This study addressed the biaxial strain in the (0001) plane required for a Fermi velocity of 4.722 ×10⁵ m/s in NbN (NiAs type), within 0.009 ×10⁵ m/s. The Fermi velocity was calculated with r2SCAN using VASP. Only the settings 0, +1, +2 and +3 % were available for the calculations.

The search began at +1 %, which gave 4.618 ×10⁵ m/s.

As the value lay below the target and its dependence on the setting was not yet known, a second point at +3 % was calculated. It gave 4.721 ×10⁵ m/s.

This value fell within the tolerance, so the search was concluded after two runs.